Our target is a maximum zone-centre phonon frequency without LO shift of 711.12 cm⁻¹ for ScAlGaN3 (I4mm), within 1.00 cm⁻¹. We vary the biaxial strain in the (001) plane and calculate each setting with PBEsol in VASP. We restrict the search to -3, -2, -1 and 0 %, since these are the only settings at which a run is possible.

The first run, at -2 %, gives 692.32 cm⁻¹. Too low. With only one run we lack a direction, so we calculate at -3 % and find 684.57 cm⁻¹. The last two runs, joined by a straight line, put the target at about +0.4 %. We take 0 % as the nearest setting and find 711.70 cm⁻¹. The result matches 711.12 cm⁻¹ within the tolerance, which ends the search.